Finding the strain along [110] under uniaxial stress that gives Hf2TiSiO8 (I-4m2) its desired density

The aim here is to find the strain along [110] under uniaxial stress at which Hf2TiSiO8 (I-4m2) attains a density of 6.882 g/cm³, to within 0.004 g/cm³. The answer comes from calculations with PBEsol, run in ABINIT. Calculations are available only at the following settings: -2.4, -1.2, 0, +1.2 and +2.4 %.

The search begins at 0 %, where the result is 6.861 g/cm³.

It is well established that stretching a crystal usually lowers its density. As the current result was too low, the setting -1.2 % was the sensible next choice, and it returned 6.883 g/cm³.

This meets the target within the tolerance, and two runs were needed in all.

If the value is interpolated between runs, 6.882 g/cm³ itself corresponds to roughly -1.15 %.